For Zn3CdO4 (Pm), the biaxial strain in the (001) plane is varied until the in-plane stress is 2.17 GPa within 0.50 GPa. All runs use BLYP in the unnamed code. The available settings are limited to -3, -1.5, +1.5 and +3 %.

The search starts at -3 %, with a result of -4.64 GPa. The value so far is too low. Since more stretching needs more tensile stress, the next run uses -1.5 %, which gives -2.34 GPa. A straight line through the last two runs reaches the target at about +1.4 %. The nearest available setting, +1.5 %, gives 2.32 GPa. This meets the target within the tolerance. The search ends after three runs.